The aim here is to find the pressure at which the volume per atom of SnS (GeS type) reaches 17.5 Å³, within 0.3 Å³. This is done with calculations using r2SCAN+rVV10 in the unnamed plane-wave code. Calculations can only be carried out at the following settings: 0, 0.9, 2.1, 4.5, 9, 15, 22.5 and 30 GPa.

Starting at 2.1 GPa, the calculated value is 23.2 Å³.

At this stage the value is too high. Since pressure lowers the volume per atom, the search moved to 22.5 GPa, and the calculation there gave 18.3 Å³.

The result is closer but still short of the target, so the next run is at 30 GPa, further in the same direction. It gives 17.5 Å³.

This is within the tolerance of the target, so the search ends here.